Locating a crystal of a given transverse speed of sound among crystals that contain selenium

The study searches 13 crystals that contain selenium for one with a transverse speed of sound of 1.898 km/s, within 0.060 km/s. We compute the transverse speed of sound for one candidate after another, using PET-MAD-S 1.6 in UPET.

Each candidate already has a calculated volume per atom, shown in the table.

| candidate | volume per atom (Å³) |
|---|---|
| ZrSnSe4 (Imma) | 27.029 |
| MgBe4Se4S (Imm2) | 18.225 |
| Hf2SeS (Imm2) | 18.147 |
| Rb2Na2Se3S3 (Cm) | 28.481 |
| Zn3CdSeS3 (Cm) | 21.755 |
| Mg4TeSe3 (P3m1) | 28.096 |
| Cd3HgTe2SeS (P3m1) | 31.142 |
| MgHg4Se5 (I-4m2) | 29.072 |
| SnPb5TeSe5 (P3m1) | 30.164 |
| Zn8Te5Se2S (Pm) | 25.850 |
| CdCu3SeS3 (Amm2) | 19.607 |
| HgCdSe2 (P-4m2) | 29.322 |
| Ge5SnTeSe5 (P3m1) | 25.232 |

Earlier results for crystals that contain selenium show that those with a larger volume per atom mostly have a lower transverse speed of sound. This guides the choice of candidates.

The first candidate is Hf2SeS, and its transverse speed of sound comes out as 2.755 km/s. Too high. The next candidate, Ge5SnTeSe5, has a larger volume per atom (25.232 Å³) and yields 1.924 km/s. Ge5SnTeSe5 meets the target with 1.924 km/s, after two runs.